## Target minimum direct gap: candidates among crystals of space group Imm2

The aim is to find, among 13 crystals of space group Imm2, one with a minimum direct gap of 0.463 eV to within 0.100 eV. Each candidate is calculated in turn with LDA in SIESTA 5.4.2. Structures used here come from earlier relaxations with PBE. The following table gives the known mean atomic mass for all candidates.

| candidate | mean atomic mass (u) |
|---|---|
| Al3Ga2Sb4As | 78.2 |
| ZnCd4Te5 | 115.3 |
| Hf3Ti3N8 | 56.5 |
| Ga7AsP6 | 53.5 |
| BaHfAl2O6 | 46.6 |
| BaTiAl2O6 | 33.5 |
| Zr3Hf3N8 | 65.8 |
| MgCdSn2O4 | 54.8 |
| BaZrAl2O6 | 37.9 |
| Al2Ga3As5 | 63.8 |
| Si3Ge | 39.2 |
| B5P3N2 | 17.5 |
| AlGaTlP3 | 65.7 |

The choice is guided by earlier results for crystals of space group Imm2: where the mean atomic mass is higher, the minimum direct gap is mostly smaller.

We begin with MgCdSn2O4, which gives 1.350 eV. This is too high, so the next candidate has a higher mean atomic mass: Al3Ga2Sb4As, with 78.2 u. It gives 0.389 eV. The result for Al3Ga2Sb4As, 0.389 eV, is close enough to 0.463 eV. That ends the search after two runs.